## MgCdS2 (P-4m2): finding the biaxial strain in the (001) plane that gives a chosen lattice thermal conductivity at 300 K

This section determines the biaxial strain in the (001) plane at which MgCdS2 (P-4m2) attains a lattice thermal conductivity at 300 K of 9.95 W/(m K), with a tolerance of 0.05 W/(m K). All runs use PET-OMAD-S in UPET. Calculations can be run only at the settings 0, +1, +2 and +3 %.

The first run, at 0 %, gives 9.60 W/(m K). The opening run sat at one end of the range of settings. Its value is too low. This leaves only the settings on one side. The search continues with +1 %, which yields 9.98 W/(m K). This value is close enough to the target of 9.95 W/(m K). No further run is needed. Interpolation puts the setting for exactly 9.95 W/(m K) at about +0.92 %.